Determination of the biaxial strain in its plane at which ZrSeS (single layer) attains a specified band gap

The biaxial strain in its plane at which the band gap of ZrSeS (single layer) reaches 0.418 eV, within 0.020 eV, is sought. It is determined by calculations with WC in GPAW 26.7.0. Runs are limited to the following settings: -1.6, -0.8, 0, +0.8 and +1.6 %.

A first calculation is made at 0 %, with the result 0.573 eV. The value is above the target, and the direction of change is not yet known, so -1.6 % is tried next. It gives 0.354 eV. On a straight line through the last two results the target lies near -1.13 %. This is approximated by -0.8 %, which gives 0.466 eV. Although the target of 0.418 eV lies between the results for the adjacent settings -1.6 % and -0.8 %, both results are outside the tolerance, and the search is closed without a match. The closest value, 0.466 eV, is obtained at -0.8 %. Interpolating linearly between the two results gives about -1.14 % for the target.